The aim is to identify one of 12 crystals of space group P-3m1 with a mean nearest-neighbour distance of 2.20 Å, accurate to 0.03 Å, and PBEsol calculations in the unnamed code are carried out candidate by candidate. For all candidates the mean atomic mass is available in advance, as the following table shows.

| candidate | mean atomic mass (u) |
|---|---|
| CaMg2Bi2 | 101.33 |
| ZrCrN2 | 42.81 |
| Ti3Al2Mo3C4 | 44.45 |
| BaSr2Ti3O9 | 40.01 |
| Ce2YO3 | 69.52 |
| Mn5Pd | 63.52 |
| KErH2 | 52.09 |
| Ag3Sb | 111.34 |
| CaSn2Sb2 | 104.20 |
| Sc2AlN3 | 26.49 |
| HfNbC2 | 73.85 |
| NbAl5 | 37.97 |

The choice of candidates was guided by earlier results for crystals of space group P-3m1, in which a higher mean atomic mass is mostly accompanied by a larger mean nearest-neighbour distance.

1. Calculated first, BaSr2Ti3O9 has a mean nearest-neighbour distance of 2.12 Å.
2. Too low a result leads next to ZrCrN2, whose mean atomic mass of 42.81 u is higher, and the calculation gives 2.14 Å.
3. Since the target is undershot, the next candidate is KErH2, whose mean atomic mass is higher at 52.09 u, and it returns 2.55 Å.
4. A straight line through the last two results puts the target at a mean atomic mass of about 44.17 u. Of the remaining candidates, Ti3Al2Mo3C4 comes nearest with 44.45 u, and it gives 2.21 Å.

This crystal is therefore the one that was sought, and the search ended there.